Search among crystals that contain zinc for a given maximum zone-centre phonon frequency without LO shift

Target: a maximum zone-centre phonon frequency without LO shift of 999.0 cm⁻¹ ± 20.0 cm⁻¹. Candidates: 10 crystals that contain zinc. Method: optB88-vdW, CP2K, one candidate per run. Earlier calculations give the following values of volume per atom for the candidates.

```json
[
  {"candidate": "NbZn2", "structure": "cubic Laves", "volume per atom (Å³)": 15.215},
  {"candidate": "ZnInAsSe", "structure": "R3m", "volume per atom (Å³)": 27.096},
  {"candidate": "ZnPbTe2", "structure": "P3m1", "volume per atom (Å³)": 38.186},
  {"candidate": "ZnGeN2", "structure": "R3m", "volume per atom (Å³)": 12.097},
  {"candidate": "YZn", "structure": "CsCl type", "volume per atom (Å³)": 22.743},
  {"candidate": "ZnSnSb2", "structure": "P-4m2", "volume per atom (Å³)": 33.367},
  {"candidate": "ZnTlAsSe", "structure": "R3m", "volume per atom (Å³)": 28.364},
  {"candidate": "LiZnP", "structure": "half-Heusler", "volume per atom (Å³)": 16.127},
  {"candidate": "ZnSiN2", "structure": "P3m1", "volume per atom (Å³)": 10.803},
  {"candidate": "ZnSnAs2", "structure": "P-4m2", "volume per atom (Å³)": 26.756}
]
```

For crystals that contain zinc, previous results show that the maximum zone-centre phonon frequency without LO shift is mostly lower where the volume per atom is larger. The next candidate is chosen with this in mind.

1. The first candidate is NbZn2, and its maximum zone-centre phonon frequency without LO shift comes out at 330.0 cm⁻¹.
2. Below target. Next: ZnSiN2, smaller volume per atom (10.803 Å³). Result: 992.3 cm⁻¹.

The crystal sought has thus been found, and the search is complete.